For MgZnO2 (Pm), the biaxial strain in the (010) plane required to bring the density to 4.26 g/cm³, within 0.01 g/cm³, was established by a series of PET-OMAD-S calculations with UPET. Runs can be performed only at the settings -1, 0, +1 and +2 %, and no intermediate values are accessible.

The first calculation, performed at +1 %, yielded 4.22 g/cm³. The value obtained so far was too low. Since stretching a crystal usually lowers its density, the search moved to -1 %, which gave 4.30 g/cm³.

A linear estimate based on the last two results places the target near 0.0 %. The closest available setting is 0 %, at which 4.26 g/cm³ was obtained. The target of 4.26 g/cm³ is thus met within the tolerance, and the search was concluded after three runs.